### On the pressure required for a target mean nearest-neighbour distance in Mg2TiSiO6 (R3)

The question addressed here is at which pressure the mean nearest-neighbour distance of Mg2TiSiO6 (R3) equals 1.850 Å to within 0.001 Å. Calculations with MACE-MPA-0 in MACE 0.3.16 are used to answer it. The available runs are restricted to the settings 0, 3, 6 and 9 GPa.

Starting at 0 GPa, the calculation returns 1.875 Å.

As the current value is too high and pressure usually brings the atoms closer together, the search moves to 3 GPa. The result there is 1.866 Å.

A linear estimate from the last two runs places the target near 8.3 GPa. The closest setting available, 9 GPa, yields 1.850 Å.

This lies within the tolerance, and the search is complete after three runs.

The runs described above are listed below in the order in which they were performed.

| pressure (GPa) | mean nearest-neighbour distance (Å) |
|---|---|
| 0 | 1.875 |
| 3 | 1.866 |
| 9 | 1.850 |